This search runs through 11 crystals of space group P6_3/mmc that contain cobalt, one PBEsol calculation in VASP at a time, until a formation energy of 0.28 eV/atom, within 0.03 eV/atom, turns up.

From earlier calculations, the volume per atom of each candidate is known. The values are as follows.

```
candidate  volume per atom (Å³)
CoPd3                    13.739
MnCoSi                   10.885
CoCN2                     8.548
CoAgO2                   10.694
CrCoGe                   11.812
In3Co                    23.011
MnCoSn                   14.018
MnCoGe                   11.730
Nb2Co3Ru                 12.925
Nb2CrCo3                 12.463
CoIrSi                   11.859
```

In earlier results for crystals of space group P6_3/mmc that contain cobalt, candidates whose volume per atom is larger mostly have a formation energy that is higher. This guides which one the search tries.

The first candidate is Nb2CrCo3, and its formation energy comes out at -0.20 eV/atom.

That is too low, so we pick a crystal with a larger volume per atom: MnCoSn, with 14.018 Å³. It gives 0.00 eV/atom.

To raise the value, we try In3Co, with a volume per atom of 23.011 Å³, which is larger. It returns 0.28 eV/atom.

This crystal fits the target, and the search finishes after three runs.